Aim: find the strain along [0001] under uniaxial stress at which BeO (wurtzite) has a minimum direct gap of 7.453 eV, within 0.020 eV. The runs use PBE in GPAW 26.7.0. The geometries used here come from an earlier relaxation with PBEsol. We can run at -3, -1.5, 0, +1.5 and +3 % and at no other settings.

The first run, at +3 %, gives 7.247 eV. Value too low on the first run, at the limit of the range. With only one side left to try, 0 % is the obvious next step. It returns 7.559 eV.

Drawing a straight line through the last two points puts the target near +1.0 %. We run the nearest available setting, +1.5 %, and get 7.444 eV. That is near enough to 7.453 eV. Search finished after three runs.